Among 10 crystals that contain titanium, one with a formation energy of −0.40 eV/atom is wanted, to within 0.10 eV/atom. The formation energy is obtained for each candidate in turn with r2SCAN, using VASP 6.6.1.

The following table lists the mean nearest-neighbour distance of the candidates, drawn from calculations carried out earlier.

```
candidate              mean nearest-neighbour distance (Å)
TiTaSiGe (Pmmm)                                     2.5882
TiCoBi (half-Heusler)                               2.5932
ZrTiTa2Si2 (Amm2)                                   2.6015
Mg4HfTiSe8 (P222_1)                                 2.5682
TiWSeS (P3m1)                                       2.4785
TiPbSeO2 (P4/mmm)                                   2.2800
Ba2TiSnO6 (Amm2)                                    2.1355
CaTiO3 (R3m)                                        1.9981
Ti2TaNbCu2Ru2 (Pmm2)                                2.6464
TiRu2Sn (Heusler)                                   2.7086
```

In earlier results for crystals that contain titanium, a higher formation energy was mostly found where the mean nearest-neighbour distance was larger. This relation, limited to crystals that contain titanium, is used to select candidates.

First, Ti2TaNbCu2Ru2 is calculated, giving a formation energy of −0.27 eV/atom. The value is too high. A crystal with a smaller mean nearest-neighbour distance is taken next, ZrTiTa2Si2 (2.6015 Å), and gives −0.23 eV/atom. With ZrTiTa2Si2 the result moves the wrong way, so the mean nearest-neighbour distance is only a rough guide. The search continues from here. Since the result exceeds the target, Mg4HfTiSe8 is chosen next for its smaller mean nearest-neighbour distance of 2.5682 Å. Its value is −1.40 eV/atom. The value is too low. A crystal with a larger mean nearest-neighbour distance is taken next, TiCoBi (2.5932 Å), and gives −0.29 eV/atom. The result is above the target, which points to a crystal with a smaller mean nearest-neighbour distance. TiTaSiGe, whose mean nearest-neighbour distance is 2.5882 Å, gives −0.33 eV/atom. The crystal sought has therefore been found, after five runs.